Which of 9 crystals that contain silicon reaches a band gap of 3.529 eV, within 0.200 eV, is settled by calculation. With GLLB-SC in GPAW, the candidates are treated one at a time. All crystal structures were first relaxed with a different method, namely PBE, and then used in these calculations.

Before any calculation, we have the mean atomic mass of each candidate, as listed below.

```
candidate         mean atomic mass (u)
Mg2SiO4 (spinel)                 20.10
Mg2SiSnP4 (I-4)                  39.91
Ti3Si3N8 (P-6)                   24.28
Si5Sn (Imm2)                     43.19
Si10GeSn (Cm)                    39.35
Si2SnO6 (C222)                   30.10
Si2SeS3 (C2)                     38.55
Ti5SiN8 (I-4)                    27.11
In2Si2O7 (C2/m)                  36.16
```

Among crystals that contain silicon, a higher mean atomic mass has mostly gone together with a smaller band gap in earlier results, and the search makes use of this.

1. First we calculate Ti5SiN8, which gives 2.402 eV.
2. This is too low, so the next candidate should have a lower mean atomic mass: Ti3Si3N8, with a mean atomic mass of 24.28 u. It gives 3.482 eV.

Its result lies within the tolerance of the target, so this is the crystal sought, found after two runs.